For TaWN2 (P-6m2), we look for the share of W replaced by Cr at which the maximum atomic spin moment comes to 0.9 μB, allowing a deviation of 0.1 μB. Each run uses PBEsol in Quantum ESPRESSO. Calculations are available only at the following settings: 25, 50, 75 and 100 %.

The first run, at 50 %, gives 1.5 μB.

This is too high. With one point we cannot tell which way to go, so a second run is made at 25 %. It gives 2.0 μB.

From a linear estimate based on the last two results, the target lies near 80 %. At 75 %, the closest setting, the result is 1.0 μB.

Here the result meets the target within the tolerance, and the search is complete after three runs.

Each run described so far appears in the following table, in order of execution.

```
share replaced (%)	max. spin moment of an atom (μB)
50	1.5
25	2.0
75	1.0
```